At which biaxial strain in its plane does the electron affinity of WMoSe4 (single layer) come to 4.17 eV, within 0.02 eV? To answer this, SCAN calculations are run in GPAW at several settings. The crystal structures used here were relaxed beforehand with PBE. The set of settings for which runs can be carried out is fixed to -2, -1, 0, +1 and +2 %.

The search starts at 0 %, where the result is 3.89 eV. This is below the target, and a single run does not show which way to move, so a second run is made at -1 %. It gives 3.76 eV. The last two results define a straight line that reaches the target at about +2.2 %. Since the closest setting available is +2 %, the next run uses it and gives 4.18 eV. That is close enough to the target of 4.17 eV, and the search stops after three runs.

For reference, the following table gives each run in sequence, as it was performed.

| strain (%) | electron affinity (eV) |
|---|---|
| 0 | 3.89 |
| -1 | 3.76 |
| 2 | 4.18 |